The task is to find the biaxial strain in the (001) plane at which Rb2InAgCl6 (Fm-3m) has a band gap of 0.636 eV, within 0.006 eV. For this, calculations are made with PBEsol in VASP. Calculations can be run only at the following settings: -1.5, -1, -0.5 and 0 %.

To begin with, a calculation is made at 0 %. It gives 0.764 eV. The first run was made at an end of the range, and the value obtained was too high. Only the settings on one side therefore remain, so -0.5 % is tried next. It gives 0.718 eV.

If a straight line is drawn through the last two results, the target is reached at about -1.39 %. The run is made at the nearest available setting, -1.5 %, and gives 0.636 eV. With 0.636 eV at -1.5 %, the target of 0.636 eV is met, after three runs in total.